# Share of Se replaced by Te needed for the target lattice parameter b of HfSeS (P2_1/m)

At which share of Se replaced by Te does the lattice parameter b of HfSeS (P2_1/m) come to 3.693 Å, within 0.004 Å? We answer this with PBE+D3(BJ) calculations in VASP 6.6.1. Calculations can be run at 0, 25, 50, 75 and 100 % and at no other settings.

Starting at 0 % gives 3.656 Å.

Since the first run, at an extreme setting, came out too low, settings on only one side are left. Next: 25 %, giving 3.679 Å.

A linear estimate from the last two runs puts the target near 40 %. We run at 50 %, the closest available setting, and get 3.694 Å.

The result meets the target of 3.693 Å within tolerance, and the search is complete.